A transverse speed of sound of 2.883 km/s, within 0.060 km/s, is wanted from one of 13 crystals of space group Cmm2. Calculations with MACE-MPA-0 in MACE test the candidates one after another.

From earlier calculations, the candidates have these volumes per atom:

```
candidate    volume per atom (Å³)
HfTi2NbO8                  11.730
TiTaMo2                    16.579
Hf2SiGeO8                  10.603
TaWMo2                     16.421
Hf2TaIrO8                  12.225
Ga2In2AsP3                 24.417
SiGePb2O8                  11.579
Al2In2Sb3As                31.110
AlGa3P2N2                  15.715
Hf2VIrO8                   11.779
Hf2SiSnO8                  11.372
Ti2GeSnO8                  10.890
Hf2NbIrO8                  12.309
```

In crystals of space group Cmm2, a larger volume per atom tends to come with a lower transverse speed of sound. Earlier results show this, and it steers the next pick.

We start with Hf2SiGeO8, which gives 3.930 km/s. That is too high. So we take a crystal with a larger volume per atom: Ga2In2AsP3, at 24.417 Å³. It gives 2.675 km/s. That is too low. So we take a crystal with a smaller volume per atom: TiTaMo2, at 16.579 Å³. It gives 2.518 km/s. The result for TiTaMo2 moved away from the target, against the rule of thumb. So volume per atom is not all that counts. The search goes on. Since the value is too low, the next candidate has a smaller volume per atom. That is Hf2NbIrO8, with 12.309 Å³. Its result is 2.989 km/s. The value is too high. Next comes AlGa3P2N2, whose volume per atom is larger, at 15.715 Å³. It gives 3.050 km/s. AlGa3P2N2 breaks the rule, since its result moved away from the target. The volume per atom alone does not decide. We continue. We need to come down, so we choose TaWMo2, whose volume per atom is larger, at 16.421 Å³. This gives 2.887 km/s. This is the crystal we looked for.